Selecting among crystals that contain phosphorus by effective electron mass

Among 13 crystals that contain phosphorus, the one with an effective electron mass of 0.336 mₑ, within 0.010 mₑ, was sought by calculating one candidate after another with LDA in VASP. The table below lists the band gap of each candidate, as known from earlier calculations.

```
candidate             band gap (eV)
Al2GaP3 (P3m1)                  1.4
ScAl6Ga3In2P12 (P1)             1.4
GaIn4P5 (Cm)                    0.7
Al6AsP5 (P-4m2)                 1.3
Ba2SbPO6 (Fm-3m)                1.9
Al3In3SbAs2P3 (P31m)            0.5
NaAg2PS4 (I-42m)                1.5
KGe3P3 (Pmc2_1)                 0.9
YZn3As2P (P-6m2)                0.5
Ga3SbAsP (Imm2)                 0.3
Al5SbAs2P2 (Imm2)               0.8
Sc2GaPO7 (Cm)                   4.5
AlIn6P7 (I-4m2)                 0.9
```

Earlier results for crystals that contain phosphorus show that those with a larger band gap mostly have a larger effective electron mass, and this guided the choice of candidates.

For Ga3SbAsP, the first candidate, the calculated effective electron mass is 0.036 mₑ. Since the result lies below the target, the next candidate has a larger band gap. It is Al5SbAs2P2, at 0.8 eV, and it gives 0.342 mₑ. That matches 0.336 mₑ within the tolerance, so this crystal is the one being looked for.